**Dependence of the density of SrCaF4 (P4/mmm) on biaxial strain in the (001) plane**

At what biaxial strain in the (001) plane does the density of SrCaF4 (P4/mmm) reach 3.97 g/cm³ within 0.01 g/cm³? Runs with PBEsol in the unnamed code settle this. Calculations are available only at -3, -2, -1 and 0 %, so the answer must be chosen from these settings.

The search begins at 0 % with a value of 3.87 g/cm³. Because stretching a crystal usually lowers its density, a value that is too low calls for a move to −2 %. That setting gives 3.97 g/cm³. This agrees with the target of 3.97 g/cm³ within the tolerance, so the search ends after two runs.